Tuning the static permittivity of CaO (rock salt) by pressure

The question was at which pressure the static permittivity of CaO (rock salt) reaches 14.0, within 0.1. We answered it with r2SCAN calculations in the unnamed plane-wave code. Only the settings 0, 4, 8 and 12 GPa were available for the runs.

The first run, at 4 GPa, gave 12.9. The value was below the target. Since the direction was not yet known, we tried 12 GPa next and got 11.5.

Drawing a straight line through the last two results put the target near -2.3 GPa. The closest setting we could use was 0 GPa. It gave 14.0. The value was within the tolerance, so we stopped after three runs.